We determine, through calculations with LDA in VASP, the pressure at which the maximum zone-centre phonon frequency without LO shift of InP (zinc blende) equals 323 cm⁻¹ within 1 cm⁻¹. Only the settings 0, 2, 4 and 6 GPa were available for the calculations, and any answer must be drawn from them.

At 0 GPa, the initial run gives 303 cm⁻¹. With the first run at a limit of the range and its value too low, the search could move in one direction only. It turned next to 2 GPa, and the result was 313 cm⁻¹. Drawing a straight line through the last two results places the target near 4.0 GPa. The run at 4 GPa, the nearest possible setting, gives 323 cm⁻¹. The value is therefore acceptable, and the search concludes after three runs in total.